The target is a formation energy of −0.270 eV/atom, with a tolerance of 0.050 eV/atom, and the candidates are 12 crystals that contain indium. Their formation energy is calculated one by one with PET-OMAD-S+D3(BJ) in UPET.

The following table collects the mean nearest-neighbour distance of every candidate, taken from earlier calculations.

| candidate | structure | mean nearest-neighbour distance (Å) |
|---|---|---|
| AlGaInP3 | P1 | 2.36 |
| In4GeSb2Te | I-42m | 2.67 |
| Sc2AlInN4 | Cm | 2.14 |
| AlInBiP | Pm | 2.51 |
| YSc2In2N5 | R3m | 2.27 |
| Al3In5P4N4 | P3m1 | 2.18 |
| YScInN3 | Imm2 | 2.27 |
| Zn2In2S5 | R3m | 2.36 |
| AlInP2 | Pmc2_1 | 2.39 |
| Ga3InAs4 | P3m1 | 2.45 |
| Al3GaInAs5 | Pm | 2.44 |
| Y2Sc3InN6 | C2/m | 2.24 |

Earlier results suggest a useful rule for crystals that contain indium: where the mean nearest-neighbour distance is larger, the formation energy is mostly higher as well. The search followed this rule in choosing candidates.

1. For Zn2In2S5, the first candidate, the formation energy is −0.702 eV/atom.
2. As this is below the target, the next candidate is Ga3InAs4, whose mean nearest-neighbour distance of 2.45 Å is larger. Its calculation yields −0.207 eV/atom.
3. By a linear estimate from the last two runs, the target lies at a mean nearest-neighbour distance of about 2.44 Å. The calculation for the nearest remaining candidate, Al3GaInAs5 with 2.44 Å, gives −0.283 eV/atom.

Since this lies within the tolerance, the crystal in question is the one sought, and the search stops after three runs.